**Adjustment of biaxial strain in the (0001) plane to reach a target density in WMoSe4 (P-6m2)**

The question considered here is the biaxial strain in the (0001) plane at which WMoSe4 (P-6m2) attains a density of 8.438 g/cm³, with a tolerance of 0.040 g/cm³. Calculations with PBE+D3(BJ), carried out in GPAW 26.7.0, are used to answer it. Calculations are available only at -1.5, 0, +1.5 and +3 %.

Initially, a run is made at 0 %. It returns 8.351 g/cm³. Stretching a crystal usually lowers its density, as is known. As the value so far is too low, the search continues with -1.5 %, which produces 8.555 g/cm³. The target of 8.438 g/cm³ lies between the results for -1.5 % and 0 %, which are neighbouring settings, but neither result is within the tolerance. The closer of the two is 0 %, with 8.351 g/cm³. Linear interpolation between the two results reaches the target at about -0.6 %.